One at a time, 9 crystals of space group Cmcm are calculated with r2SCAN in VASP 6.6.1 until one has a mean nearest-neighbour distance of 3.33 Å, within 0.03 Å.

The table lists the mean atomic mass of each candidate, which is already known.

```
candidate  mean atomic mass (u)
Ti2Ta                        92
GaMo                         83
Hf3Ni2Si3                    92
SrTlI3                      135
MoC                          54
Si                           28
AgC2N3                       29
AlNi                         43
MoP                          63
```

In earlier results for crystals of space group Cmcm, the mean nearest-neighbour distance was mostly larger where the mean atomic mass was higher. This rule, limited to crystals of space group Cmcm, informs the selection. GaMo is calculated first and gives 2.59 Å. That is too low, so next comes a crystal with a higher mean atomic mass: SrTlI3, at 135 u. It gives 3.32 Å. This is the crystal in question, and the search ends.